### Selection of a crystal with a specified minimum direct gap from crystals that contain germanium

The search concerned 15 crystals that contain germanium. A minimum direct gap of 3.896 eV, with a tolerance of 0.100 eV, was to be found, and the candidates were calculated one at a time at the LDA level with GPAW 26.7.0. The crystal structures had been relaxed beforehand with PBEsol. Known values of the mean atomic mass for the candidates are listed as follows.

\begin{tabular}{lr}
\hline
candidate & mean atomic mass (u) \\
\hline
Si2GePbO8 (C2/m) & 38.7 \\
SiGe2PbO8 (P3m1) & 42.4 \\
Si2GeN4 (P2\_1/m) & 26.4 \\
SiGe3O8 (P2/m) & 31.2 \\
Li4GeO4 (P-1) & 18.3 \\
SiGe4SnN8 (R3m) & 39.2 \\
Ti2GeO6 (C2) & 29.4 \\
GeSnO3 (cubic perovskite) & 47.9 \\
MgGeN2 (Pna2\_1) & 31.2 \\
Si5Ge (I-4m2) & 35.5 \\
HfGe3O8 (P2/m) & 43.7 \\
TiGeO4 (Cmmm) & 30.7 \\
Zr2SiGeO8 (P3) & 34.3 \\
Ge3Sn2Te4Se (Cm) & 104.5 \\
ScTaGe2O6 (Pmm2) & 46.7 \\
\hline
\end{tabular}

Among crystals that contain germanium, a higher mean atomic mass has mostly been found together with a smaller minimum direct gap in earlier results. The choice of the next candidate is guided by this.

A first calculation for SiGe4SnN8 gave 1.971 eV. A result below the target was obtained, so Li4GeO4 was selected, having a lower mean atomic mass of 18.3 u. The calculation gave 4.184 eV. A linear estimate from the last two results placed the target at a mean atomic mass of about 21.0 u. The nearest candidate left was Si2GeN4 (26.4 u), which gave 3.816 eV. This crystal is therefore the one that was sought, and the search is ended.